### Dependence of the density of Ta2NbSi6 (C222) on biaxial strain in the (001) plane

For Ta2NbSi6 (C222), the aim is a density of 7.887 g/cm³ within 0.007 g/cm³, reached by varying the biaxial strain in the (001) plane. The runs use CHGNet 0.3.0 in the chgnet package. Runs can be carried out at -1.5, -1, -0.5 and 0 %, and at no other setting.

The search begins at −0.5 %, where the result is 7.842 g/cm³. It is known that stretching a crystal usually lowers its density. As the result so far is too low, the search moves to −1 %, where the value is 7.892 g/cm³. The result therefore matches the target of 7.887 g/cm³ within the tolerance, and no further runs are needed.